The question here is which of 11 phosphorus-doped crystals has a substitution energy of −1.20 eV, within 0.30 eV. The substitution energy was calculated with SevenNet-0 in SevenNet, for one candidate at a time. For each candidate, the change in volume per atom is already known from earlier calculations, as listed below.

| candidate | crystal structure | defect | change in volume (%) |
|---|---|---|---|
| HfTi4N5 | C2/m | P-doped, cell of 30 atoms | 3.28 |
| Ca4SiGe | P4/mmm | P-doped, cell of 24 atoms | −1.51 |
| BaGeB2O6 | R-3 | P-doped, cell of 40 atoms | 3.34 |
| ZrSn3S8 | R-3m | P-doped, cell of 24 atoms | −0.39 |
| Si3Sn | Cm | P-doped, cell of 24 atoms | 0.20 |
| AgBiTe2 | R-3m | P-doped, cell of 28 atoms | −1.02 |
| Si9Ge7 | P3m1 | P-doped, cell of 48 atoms | −0.26 |
| TiSiC2 | P3m1 | P-doped, cell of 48 atoms | 1.13 |
| GaAlN2 | R3m | P-doped, cell of 28 atoms | 5.33 |
| ZrHfGe2O8 | I-4 | P-doped, cell of 24 atoms | 9.12 |
| SrS2 | I4/mcm | P-doped, cell of 24 atoms | 0.36 |

Among phosphorus-doped crystals, a larger change in volume per atom mostly goes with a higher substitution energy, according to earlier results. This guides which candidate to try next. The search begins with P-doped AgBiTe2. Its substitution energy is 0.76 eV. The value lies above the target. A crystal with a smaller change in volume per atom is therefore next: P-doped Ca4SiGe, whose change in volume per atom is −1.51 %. It gives −1.15 eV. This crystal satisfies the target of −1.20 eV, which ends the search.